# Selection from crystals that contain iridium by density

Which of 14 crystals that contain iridium has a density of 13.58 g/cm³, within 0.30 g/cm³? The density is calculated with PET-MAD-S 1.6 in UPET, one candidate at a time. The mean atomic mass of each candidate is already known and is listed below.

```
candidate,structure,mean atomic mass (u)
IrWGe2,Heusler,130.33
LiIr2Sn,Heusler,127.52
NbIr,P4/mmm,142.56
TiIr2W,P4/mmm,154.04
InIrBi,half-Heusler,172.01
ZrTiIr4,F-43m,151.33
AlIr2W,P4/mmm,148.82
AlIr7,Fm-3m,171.57
IrWO6,P4/mmm,59.01
NbCu2Ir,P4/mmm,103.05
CuAgIrRu,P3m1,116.18
MgZrTlIr,F-43m,128.03
TaIrGe,half-Heusler,148.60
CuIr3,Cu3Au type,160.05
```

As a guide, earlier data on crystals that contain iridium show that the density is mostly higher for those whose mean atomic mass is higher. The first candidate is NbCu2Ir, with a calculated density of 12.15 g/cm³. Too low. Moving to a higher mean atomic mass, the next candidate is CuAgIrRu (116.18 u), with a result of 13.55 g/cm³. The search ends here, since this crystal meets the target within the tolerance.